### Search among films with (11-20) faces that contain tellurium by ionisation energy

An ionisation energy of 6.16 eV, within 0.05 eV, is the target for a search among 10 films with (11-20) faces that contain tellurium. Each candidate is calculated in turn with PBE0@PBE in GPAW. Before these calculations, the structures were relaxed with PBE.

The table below lists the band gap of each candidate, taken from earlier calculations.

\begin{tabular}{lrrr}
\hline
candidate & crystal structure & film & band gap (eV) \\
\hline
ZnCdTe2(11-20) & R3m & 6.8 Å & 3.0 \\
BeCdTeSe(11-20) & P3m1 & 6.2 Å & 3.4 \\
Cd3Te2Se(11-20) & P3m1 & 9.2 Å & 2.6 \\
MgZnTe2(11-20) & P3m1 & 13.4 Å & 3.3 \\
SnPbTeSe(11-20) & R3m & 8.9 Å & 1.9 \\
Zn2TeSe(11-20) & R3m & 6.3 Å & 3.3 \\
GeTe(11-20) & R3m & 8.5 Å & 1.7 \\
SnPbTeS(11-20) & R3m & 4.4 Å & 2.4 \\
Cd2TeSe(11-20) & P3m1 & 4.5 Å & 3.6 \\
ZnCd3Te2Se2(11-20) & P3m1 & 11.1 Å & 2.6 \\
\hline
\end{tabular}

A trend is known from earlier results for films with (11-20) faces that contain tellurium: a larger band gap mostly goes with a higher ionisation energy. It is applied here to guide the choice.

1. A value of 6.63 eV is calculated for the first candidate, Cd2TeSe(11-20).
2. As the last value lies above the target, ZnCdTe2(11-20), with a smaller band gap of 3.0 eV, follows. It yields 6.13 eV.

The crystal sought is thereby found, and no further candidates are examined.